### Finding the biaxial strain in the (100) plane that brings BaTeCNCl (P2_1/m) to a chosen effective electron mass

This search asks which biaxial strain in the (100) plane gives BaTeCNCl (P2_1/m) an effective electron mass of 1.594 mₑ, to within 0.008 mₑ. Each step is a PBE calculation in VASP 6.6.1. Only the settings -2.4, -1.2, 0, +1.2 and +2.4 % are available for calculation.

The search opens at 0 % with a result of 1.643 mₑ. Too high. To find the direction, we add a run at +1.2 % and obtain 1.701 mₑ. A straight line through the last two runs reaches the target at about -1.0 %. The nearest available setting is -1.2 %, and it gives 1.608 mₑ. We continue in the same direction to -2.4 % and obtain 1.589 mₑ. That meets the target of 1.594 mₑ within the tolerance, so no further runs are needed.